Target: an electron affinity of 2.470 eV for BN (wurtzite), within 0.002 eV. The setting varied is thickness of a film with (10-10) faces, and each run uses RPBE in SIESTA. Before the calculations, the structures were relaxed using PBEsol. The available settings are limited to 6.6, 8.8, 11 and 13.2 Å.

A first run at 8.8 Å yields 2.461 eV. This lies below the target, and one point gives no direction. A second run at 6.6 Å returns 1.138 eV. That moved away from the target. Going the other way, to 11 Å, gives 2.467 eV. The last step helped but did not reach the target. The next run, at 13.2 Å, gives 2.471 eV. That meets the target of 2.470 eV within the tolerance, and the search stops after four runs.